**Screening crystals that contain titanium by effective hole mass**

13 crystals that contain titanium are candidates. Target effective hole mass: 0.51 mₑ, within 0.04 mₑ. Each is calculated in turn with PBE+D3(BJ) in GPAW 26.7.0.

Earlier calculations give the band gap of each candidate:

| candidate | band gap (eV) |
|---|---|
| ZrTiI2N2 (Pmm2) | 0.42 |
| TiHgBi2O6 (P4mm) | 1.86 |
| HfTiI8 (C2) | 1.00 |
| ZrTiSeS5 (Pm) | 0.50 |
| TiPbI3Cl3 (P3) | 1.18 |
| Ti3Br4Cl2F6 (C2/m) | 0.71 |
| TiPbBr6 (R3) | 1.42 |
| TiAsCl (P3m1) | 0.51 |
| Hf2TiSnS8 (Cm) | 0.33 |
| TiPbI6 (R3) | 0.85 |
| ZrHfTiS6 (R3) | 0.32 |
| HfTiAs2Br2 (Pm) | 0.94 |
| Hf4TiS10 (C2/m) | 0.40 |

For crystals that contain titanium, earlier results link a larger band gap mostly to a larger effective hole mass, which guides the next choice.

First candidate: TiPbBr6, effective hole mass 1.32 mₑ.

The result is too high, so TiAsCl follows, its band gap smaller at 0.51 eV. Result 1.66 mₑ.

Contrary to the guide, TiAsCl is further off. Band gap alone does not set the result. Continuing. To bring the result down, ZrHfTiS6 was tried, having a smaller band gap of 0.32 eV. It gives 0.53 mₑ.

It is within tolerance, so this is the crystal sought.